Goal: among 14 crystals that contain zirconium, find one with a band gap of 1.19 eV, within 0.10 eV. Band gap is calculated one candidate at a time with PBE in GPAW. The crystal structures used here had been relaxed with PBEsol.

Known mean atomic mass for each candidate:

```
candidate	structure	mean atomic mass (u)
ZrHfPb2O6	P4mm	78.0
ZrTaV2Si4	Pmmm	60.8
BaZrAl2O6	P4/mmm	37.9
ZrMn2SnO6	R3	41.6
Zr2HfGeO8	P-4m2	46.8
ZrSi2O6	C222	27.0
ZrHfTi2O8	Imm2	41.1
ZrCuSiAs	P4/nmm	64.4
ZrSi5N8	I-4	24.6
BaZrS3	P6_3/mmc	64.9
ZrMoN2	P-6m2	53.8
ZrHfTi2Pb4O12	I4mm	69.3
ZrTi2NbGe4	Pmmm	71.3
ZrTaCo4Si4	C2/m	62.0
```

Among crystals that contain zirconium, earlier results link a higher mean atomic mass to a smaller band gap in most cases. The search uses this to pick the next candidate. Starting point ZrSi5N8, result 3.37 eV. This is too high, so a crystal with a higher mean atomic mass comes next: Zr2HfGeO8, whose mean atomic mass is 46.8 u. It gives 1.12 eV. Target met. This crystal ends the search after two runs.